We sought, among 13 crystals of space group P6_3/mmc, a crystal with a formation energy of -1.4767 eV/atom to within 0.0900 eV/atom. Candidates were calculated one after another with SevenNet-0 using SevenNet. The mean nearest-neighbour distance of each candidate, known from earlier calculations, is listed in the following table.

```
candidate  mean nearest-neighbour distance (Å)
AlInS3                                  2.4415
V2AlC                                   2.2001
AlInSe3                                 2.5765
TaIr3                                   2.7334
AlInCd2O5                               2.1256
LaNbGe3                                 2.6988
KLaO2                                   2.4650
AlInTe3                                 2.8140
AlInO3                                  1.9597
CoPd3                                   2.6979
InTlS2                                  2.8142
ZrMn2                                   2.5906
Cu2AuSn3                                2.6621
```

Among crystals of space group P6_3/mmc, a larger mean nearest-neighbour distance has mostly been found together with a higher formation energy in earlier results, and the selection of candidates was guided accordingly.

The first candidate, Cu2AuSn3, gives a formation energy of -0.0958 eV/atom. With the value above the target, the search moved to V2AlC, a crystal with a smaller mean nearest-neighbour distance (2.2001 Å), which gives -0.5499 eV/atom. As the result exceeds the target, we turned to a crystal with a smaller mean nearest-neighbour distance, namely AlInO3 (1.9597 Å), which yields -2.3051 eV/atom. A straight line through the two most recent results meets the target at a mean nearest-neighbour distance near 2.0732 Å. The nearest remaining candidate, AlInCd2O5 with 2.1256 Å, gives -1.4683 eV/atom. With the tolerance met, this crystal is identified as the one sought.